The target is a lattice parameter a of 5.676 Å for CdS (zinc blende), with a tolerance of 0.009 Å. The setting varied is the share of Cd replaced by Mg. Each run uses PBEsol in the unnamed plane-wave code. Calculations are available only at 0, 16.7, 66.7, 83.3 and 100 %.

Run 1 is at 16.7 % and gives 5.794 Å. The result is too high. A single run cannot show the direction. The next run is at 66.7 %, and it gives 5.706 Å. A linear estimate from the last two runs puts the target near 84 %. The closest setting that can be used is 83.3 %. The run there gives 5.679 Å. This value is close enough to the target. The search is complete.